Which of these 10 crystals that contain iron reaches a net spin moment per atom of 0.78 μB, within 0.05 μB? We find out by running PBE in SIESTA on one candidate after another. For the structures, we relied on a prior relaxation with LDA. From earlier calculations we already know the density of states near the Fermi level of each candidate:

```
candidate   structure  DOS within 0.2 eV of the Fermi level (states/eV per atom)
Mn2FeCo          Pmmm                                                       1.19
LiFeS2          P-3m1                                                       0.83
Ba2TaFeO6      P4/mmm                                                       0.25
HfTiFe2O6          R3                                                       0.49
Fe3NiPdPt        P3m1                                                       0.57
FeNi        CsCl type                                                       1.49
Cr3Fe2           C2/m                                                       0.94
FeCoC2O6          R-3                                                       0.74
FeCoNi4Pt2       Pmmm                                                       1.17
FeCoNiPt         P4mm                                                       1.02
```

The choice is guided by earlier results for crystals that contain iron, in which those with a higher density of states near the Fermi level mostly have a larger net spin moment per atom. We begin with LiFeS2, which gives 0.25 μB. Too low, so we move to a higher density of states near the Fermi level and try Mn2FeCo (1.19 states/eV per atom), which gives 1.62 μB. A linear estimate from the last two results points to a density of states near the Fermi level of roughly 0.97 states/eV per atom. The closest remaining candidate is Cr3Fe2, at 0.94 states/eV per atom, which gives 0.77 μB. Close enough to 0.78 μB. This crystal is the one we were after.